Among crystals of four elements, a crystal with the wanted effective electron mass

Out of 8 crystals of four elements, we want the one with an effective electron mass of 0.55 mₑ within 0.02 mₑ. The effective electron mass comes from PBEsol calculations in the unnamed plane-wave code, done candidate by candidate.

Earlier calculations give the band gap for each candidate, as listed below.

| candidate | structure | band gap (eV) |
|---|---|---|
| AlGaCu2O4 | R-3m | 1.34 |
| BaCaTi2O6 | Amm2 | 2.15 |
| Ba3In2S3O3 | Imm2 | 0.75 |
| Sc3Al2GaN6 | C2/m | 0.69 |
| AlGa4InAs6 | Cm | 0.46 |
| CsKPb2I6 | P4/mmm | 1.20 |
| KNbWO6 | Imma | 2.84 |
| ZrSiGe2O8 | P3m1 | 3.21 |

For crystals of four elements, earlier results show an effective electron mass that is mostly larger where the band gap is larger. We let this guide which candidate to try.

First up is Ba3In2S3O3, with a result of 0.40 mₑ. That is too low, so next we take a crystal with a larger band gap: AlGaCu2O4, whose band gap is 1.34 eV. It gives 0.55 mₑ. AlGaCu2O4 gives 0.55 mₑ, within tolerance. We needed two runs to find it.